Finding which of the 12 crystals of space group C2/c has a minimum direct gap of 0.61 eV, within 0.10 eV, meant calculating the candidates one after the other, which I did with r2SCAN in VASP 6.6.1. For each candidate, the volume per atom is known from earlier calculations. Here they are:

```
candidate,volume per atom (Å³)
SrSe2C2N2,20.9
NaZnBO3,10.0
Si2SnO6,12.2
Li7VAs4,17.8
K2Sb4S7,28.0
LiNbO3,12.0
PdSb2,26.0
YTaSe4,25.0
Hf2N2O,12.4
NaMgAlS3,21.0
VAg3O4,14.5
Li2PbO2,14.3
```

In earlier results for crystals of space group C2/c, the ones with a larger volume per atom mostly have a smaller minimum direct gap, so I picked candidates with that in mind. My first choice was NaZnBO3, and its minimum direct gap turned out to be 3.76 eV. To bring the value down, the next candidate needed a larger volume per atom, so I took PdSb2 (26.0 Å³), which gave 0.42 eV. The last two results, joined by a straight line, point to a volume per atom of about 25.1 Å³. Among the remaining crystals YTaSe4 is closest, with 25.0 Å³, and it gave 0.61 eV. That makes this crystal the one being looked for, and the search stops here.